Reaching a set mean nearest-neighbour distance in Ba3WS6 (Fm-3m) by changing the pressure

Target: a mean nearest-neighbour distance of 2.6546 Å for Ba3WS6 (Fm-3m), with a tolerance of 0.0030 Å. We vary the pressure and calculate each case with PET-MAD-S 1.6 in UPET. The available runs are at 0, 1.5, 3, 4.5 and 6 GPa only.

Run one, at 0 GPa: 2.6879 Å. The current value is too high, and pressure usually brings the atoms closer together. So the next run uses 3 GPa. The result is 2.6551 Å. This is close enough to 2.6546 Å, within the tolerance. The search ends after two runs.